Using GPAW with PBEsol, we calculate the band gap of 11 crystals of 5 elements, one at a time, until one reaches 0.5 eV within 0.1 eV. Earlier calculations give the formation energy of each candidate, listed below.

| candidate | formation energy (eV/atom) |
|---|---|
| TaW3Mo2B2P2 (Pm) | −0.347 |
| BaSrTiPbO6 (Cm) | −2.474 |
| KNaTaNbO6 (Pmmm) | −2.636 |
| ZnCu2GeSe2S2 (Pmn2_1) | −0.416 |
| AlGaIn4Sb2As4 (C2) | −0.175 |
| Mg2Ge2SbAs2P (C2) | −0.191 |
| CaScBiTe2Se2 (P2/m) | −1.095 |
| Zn2Cd2TeSeS2 (Fmm2) | −0.578 |
| Na2InH4IO4 (P4/nmm) | −1.321 |
| InNi6SnBiSb (Pmm2) | −0.102 |
| Zr2Ni4PdIrSi8 (Pm) | −0.585 |

Since earlier results for crystals of 5 elements mostly pair a higher formation energy with a smaller band gap, we choose candidates accordingly.

KNaTaNbO6 comes first, and its band gap is 1.8 eV. The value is above the target. The next candidate should have a higher formation energy. CaScBiTe2Se2 has −1.095 eV/atom, and it gives 0.5 eV. This crystal fits the search, and no further candidates need to be checked.